**Search for the biaxial strain in the (0001) plane that gives SiGe (P-6m2) a target density**

The question is at which biaxial strain in the (0001) plane the density of SiGe (P-6m2) reaches 3.82 g/cm³, within 0.01 g/cm³. Calculations with LDA in CP2K 2026.2 answer it. No runs can be made at settings other than 0, +1.2, +2.4 and +3.6 %.

At 0 %, the first run gives 4.06 g/cm³. Status: the value is too high. Known relation: stretching a crystal usually lowers its density. Next setting: +2.4 %. Result: 3.90 g/cm³. The last two results define a straight line. It meets the target near +3.6 %. The next run is at +3.6 %, the nearest available setting, and gives 3.82 g/cm³. This matches the target of 3.82 g/cm³ closely enough. The search ends.

The table that follows records each run of the procedure above in its order of execution.

| strain (%) | density (g/cm³) |
|---|---|
| 0 | 4.06 |
| 2.4 | 3.90 |
| 3.6 | 3.82 |